At which pressure does the volume per atom of Rh (hcp) come to 13.530 Å³, within 0.010 Å³? This is answered with calculations using r2SCAN in VASP. The choice is limited to 0, 1.5, 3, 4.5 and 6 GPa, because runs were possible only at these settings.

The search begins at 0 GPa, and the result there is 13.813 Å³. Up to this point the value was too high. It is known that pressure lowers the volume per atom, so the search moved to 3 GPa and obtained 13.670 Å³. A straight line through the last two runs reaches the target at about 5.9 GPa. The nearest available setting is 6 GPa, which gives 13.536 Å³. This is within the tolerance, so the search ended after three runs.